For Cu2O (Pn-3m), the biaxial strain in the (001) plane is varied until the minimum direct gap comes within 0.010 eV of 1.237 eV, with each setting calculated in ABINIT 10.8.3 at the G0W0@LDA level. The crystal structures used here had been relaxed beforehand with PBE. Runs are restricted to the settings 0, +1.5, +3 and +4.5 %.

At 0 %, a value of 1.302 eV is obtained in the first run. Because the first run was placed at the end of the available range and its value was too high, the search is restricted to the settings on one side. The next run uses +3 %, and 1.168 eV is obtained.

From a linear estimate based on the last two results, the target is expected near +1.5 %. The closest setting that can be used is +1.5 %, where 1.236 eV is obtained. The target is thereby met within the tolerance, so no further runs are made.